Which of 12 crystals that contain niobium has a band gap of 1.88 eV, within 0.10 eV? The band gap is calculated with BLYP in Quantum ESPRESSO 7.5, one candidate at a time. For each candidate, the mean nearest-neighbour distance is known from earlier calculations:

```
candidate	mean nearest-neighbour distance (Å)
YNbO4 (P-4m2)	2.110
LuNbO4 (P-4m2)	2.070
LaNbGe2O8 (I-4m2)	1.880
HfNbO4 (P-4m2)	2.061
LaNbSi2O8 (I-4m2)	1.767
NbC (P6_3/mmc)	2.167
NbFeP (half-Heusler)	2.443
Nb2CN (Pmm2)	2.270
NbMoN2 (P6_3/mmc)	2.236
LaNbSiGeO8 (I-4m2)	1.819
Ta3NbC4 (Cmmm)	2.256
ScNbO4 (P2/c)	1.968
```

Earlier results for crystals that contain niobium show that those with a larger mean nearest-neighbour distance mostly have lower values of band gap. This guides the choice.

The search starts with Nb2CN: 0.00 eV. Too low. Moving to a smaller mean nearest-neighbour distance, the next candidate is ScNbO4 (1.968 Å), which yields 3.38 eV. Linear estimate from the last two results: a mean nearest-neighbour distance of about 2.102 Å. Next is YNbO4, nearest at 2.110 Å, giving 1.68 eV. The last two results, joined by a straight line, suggest a mean nearest-neighbour distance of about 2.093 Å. Among the rest, LuNbO4 (2.070 Å) is nearest. It gives 1.82 eV. The search therefore ends here with the crystal sought.